The question addressed is at which biaxial strain in the (100) plane the strain normal to the plane of SiGe5N8 (Pm) comes to -1.63 %, within 0.20 %. It is answered with PET-OMAD-S calculations in UPET 0.3.1. Runs are possible only at the following settings: -2, -1, +1 and +2 %.

The search is started at -2 %, where 1.68 % is obtained. Because a crystal that is stretched in a plane usually gets thinner across it, and the value so far is too high, the search was moved to +1 %. A value of -0.84 % was found. A straight line through the last two runs reaches the target at about +1.9 %. The nearest available setting, +2 %, gives -1.67 %. The target of -1.63 % is thereby met within the tolerance. No further runs are needed.